Screening of films with (110) faces for a given electron affinity

The aim was to find which of 9 films with (110) faces has an electron affinity of 3.82 eV, within 0.05 eV. Candidates were calculated one after another using MS2 in GPAW. Before these calculations, the structures were relaxed with PBEsol, which is a different method. Previous calculations give the band gap of all candidates. They are summarised in the table that follows.

```
candidate      crystal structure                     film  band gap (eV)
GaP(110)             zinc blende                   17.3 Å           1.28
InN(110)                       –  11 Å, In at the surface           0.48
Ga5In2N7(110)                  –  11 Å, In at the surface           0.35
ZnSe(110)            zinc blende                   17.9 Å           1.99
AlIn2N3(110)                   –  11 Å, Al at the surface           0.46
PbS(110)               rock salt                   12.5 Å           1.14
GeS2(110)                  I-42d                    9.8 Å           2.36
CsCl(110)              rock salt                   14.6 Å           4.87
GeSn(110)            zinc blende         10.8 Å, H-capped           0.76
```

For films with (110) faces, earlier results indicate that the electron affinity is mostly smaller where the band gap is larger. The choice of candidates follows this trend.

We started with CsCl(110), which gave 0.82 eV.

With the result below the target, we turned to PbS(110), whose band gap of 1.14 eV is smaller. It yielded 3.46 eV.

A linear estimate based on the last two results points to a band gap of about 0.63 eV. The next candidate was therefore GeSn(110), at 0.76 eV, which gave 3.85 eV.

It is therefore the crystal that was looked for. The search required three runs.